This search looks for the pressure that brings the volume per atom of SrO (rock salt) to 15.1 Å³, within 0.1 Å³, using PET-OMAD-S in UPET 0.3.1. Calculations are available at 0, 3, 6, 9 and 12 GPa and at no other settings.

At 0 GPa the result is 16.8 Å³. Next run: 3 GPa, chosen because the value is too high and pressure lowers the volume per atom. It gives 16.3 Å³. Following a straight line through the last two runs, about 10.2 GPa should hit the target. At 9 GPa, the nearest setting available, the result is 15.5 Å³. The last two runs give a linear estimate of about 12.0 GPa. Nearest available: 12 GPa, with 15.1 Å³. Close enough to 15.1 Å³, and the search stops here.

The runs, in the sequence they were carried out:

```
pressure (GPa),volume per atom (Å³)
0,16.8
3,16.3
9,15.5
12,15.1
```